The product of resistivity and mean free path of 11 crystals that contain niobium is calculated one candidate at a time, with PBEsol in the unnamed code, until one reaches 4.1 ×10⁻¹⁶ Ω m² within 0.3 ×10⁻¹⁶ Ω m². The Fermi velocity of each candidate, known from earlier calculations, is listed below.

| candidate | structure | mean Fermi velocity (×10⁵ m/s) |
|---|---|---|
| TiNbAl2 | I4/mmm | 3.95 |
| NbC2 | P6/mmm | 8.40 |
| NbSiC2 | R3m | 3.35 |
| NbW3 | P4/mmm | 7.89 |
| NbMo | Cmme | 6.54 |
| TiNbMo2 | F-43m | 5.33 |
| TaNbMo2 | P2/m | 6.20 |
| Nb3Ag | Cmmm | 4.49 |
| Nb3Al | Immm | 3.23 |
| HfNbC2 | P-3m1 | 5.28 |
| TaNb2W | F-43m | 6.15 |

Within crystals that contain niobium, earlier results show Fermi velocity and product of resistivity and mean free path mostly moving in opposite directions, a higher Fermi velocity with a smaller product of resistivity and mean free path. This guides the search.

First candidate: TiNbMo2. Its product of resistivity and mean free path comes out as 5.2 ×10⁻¹⁶ Ω m².

Too high. Next is a crystal with a higher Fermi velocity: TaNb2W, at 6.15 ×10⁵ m/s. It gives 4.8 ×10⁻¹⁶ Ω m².

Drawing a straight line through the two most recent results points to a Fermi velocity of roughly 7.58 ×10⁵ m/s. Among the candidates left, NbW3 lies closest, at 7.89 ×10⁵ m/s, and its calculation returned 9.0 ×10⁻¹⁶ Ω m².

Against the rule of thumb, NbW3 moved the result away from the target. The Fermi velocity does not decide alone. A value that is too high calls for a higher Fermi velocity, so NbC2, whose Fermi velocity is 8.40 ×10⁵ m/s, is calculated next, giving 4.2 ×10⁻¹⁶ Ω m².

This is within the tolerance, and the search stops at this crystal after four runs.